At which biaxial strain in the (001) plane does the maximum zone-centre phonon frequency without LO shift of InAs (zinc blende) reach 224.8 cm⁻¹, within 0.8 cm⁻¹? We answer this with PBEsol calculations in VASP. Our choice is restricted to -4.5, -3, -1.5 and 0 %, because these are the only settings at which a run can be done.

Our first calculation is at 0 %. It gives 207.8 cm⁻¹. With the first run at one end of the range giving too low a value, the search can only continue toward the other end. The next step is −1.5 %, which yields 212.3 cm⁻¹. The linear estimate from the two latest results is about −5.7 %. The closest setting to that is −4.5 %, which gives 224.5 cm⁻¹. This matches the target of 224.8 cm⁻¹ within the tolerance, so the search stops after three runs.